### Locating a given minimum direct gap among crystals of space group I-4m2

The question considered is which of 16 crystals of space group I-4m2 reaches a minimum direct gap of 2.0 eV, with a tolerance of 0.2 eV. The minimum direct gap is computed candidate by candidate, with LAK in VASP 6.6.1.

The table below lists, for each candidate, the formation energy obtained in earlier calculations.

| candidate | formation energy (eV/atom) |
|---|---|
| Mg2ZnTe3 | -0.839 |
| Si3Ge5Sn2 | 0.101 |
| In5AsP4 | -0.464 |
| Hf2SiGeO8 | -3.241 |
| AlIn2As3 | -0.480 |
| In5As4P | -0.454 |
| Ga2InB2As5 | -0.063 |
| Ga5As4P | -0.498 |
| HfTiS4 | -1.536 |
| Ga5AsP4 | -0.556 |
| ZrHf2SiO8 | -3.520 |
| NbAlO4 | -2.984 |
| Al3As2P | -0.636 |
| Ga3As2P | -0.507 |
| Al5As4P | -0.615 |
| Hf2TiSiO8 | -3.545 |

The choice of candidate is guided by earlier results for crystals of space group I-4m2: where the formation energy is higher, the minimum direct gap is mostly smaller.

For HfTiS4, the first crystal calculated, the minimum direct gap is 1.0 eV. This result is too low. A crystal with a lower formation energy is therefore next. This is NbAlO4, with a formation energy of -2.984 eV/atom. It gives 2.2 eV. NbAlO4 gives 2.2 eV, which meets the target of 2.0 eV, after two runs.